For TaWN2 (P3m1), we search for the thickness of a film with (11-20) faces that brings the surface energy to 0.875 J/m² within 0.010 J/m². Each run is a SevenNet-l3i5 calculation in SevenNet 0.13.0. We can run the calculation at 4.5, 6.1, 7.6 and 9.1 Å, and at no other setting.

Our starting point is 6.1 Å, which gives 0.997 J/m². Too high so far. We need a second point to see the trend, and a run at 4.5 Å gives 1.084 J/m². We reverse direction and run at 7.6 Å, which gives 0.975 J/m². We moved in the right direction, but not far enough. The next run is at 9.1 Å, further on, and gives 0.877 J/m². Since this is within the tolerance, we stop here.

The runs discussed above are listed in the table that follows, in the order they were performed.

```
thickness (Å)	surface energy (J/m²)
6.1	0.997
4.5	1.084
7.6	0.975
9.1	0.877
```